I looked among 10 crystals that contain scandium for a band gap of 1.824 eV, within 0.090 eV. The band gap was calculated for one candidate after another, with r2SCAN in the unnamed code.

For each candidate, the volume per atom is already known from earlier calculations. I collect these values in the following table.

| candidate | volume per atom (Å³) |
|---|---|
| ScFeO3 (R32) | 10.87 |
| YScAlGaN4 (Cm) | 11.90 |
| LiSc2Co (Heusler) | 16.49 |
| Sc2C (I4_1/amd) | 17.40 |
| Sc2PtIr (P4/mmm) | 17.13 |
| ScIn2BN4 (P3m1) | 13.13 |
| ScAuO2 (P6_3/mmc) | 13.80 |
| ScInN2 (C2/m) | 12.02 |
| La3Sc (Imm2) | 34.38 |
| ScGa2InO6 (P-3m1) | 11.25 |

For crystals that contain scandium, earlier results indicate that a larger volume per atom mostly goes with a smaller value of band gap, and I chose the candidates with this in mind.

A first run for ScIn2BN4 gives 0.949 eV.

Too low, so I looked for a smaller volume per atom and took ScFeO3 (10.87 Å³). The result is 2.087 eV.

A straight line through the last two results puts the target at a volume per atom of about 11.39 Å³. Of the remaining candidates, ScGa2InO6 comes closest (11.25 Å³), and it gives 2.816 eV.

Against the rule of thumb, ScGa2InO6 took the result further from the target. The volume per atom alone does not decide the outcome, and the search goes on. Since the result is too high, the next candidate has a larger volume per atom. I chose ScInN2 (12.02 Å³), which gives 1.849 eV.

I therefore take this crystal as the answer to the search, after four runs in total.